For HfO2 (P4_2/nmc), the uniaxial stress is to be brought to 1.13 GPa, within 0.30 GPa, by choice of strain along [001] under uniaxial stress. Each run is a calculation with PET-OMat-S in UPET. Only the following settings are available for calculation: -1, -0.5, +0.5 and +1 %.

A first calculation at -0.5 % returns -1.28 GPa.

With the value too low, the next setting is chosen on the side indicated by physics: more stretching needs more tensile stress. This gives +0.5 %, with the result 1.32 GPa.

The result lies within the tolerance, and the search stops here, after two runs.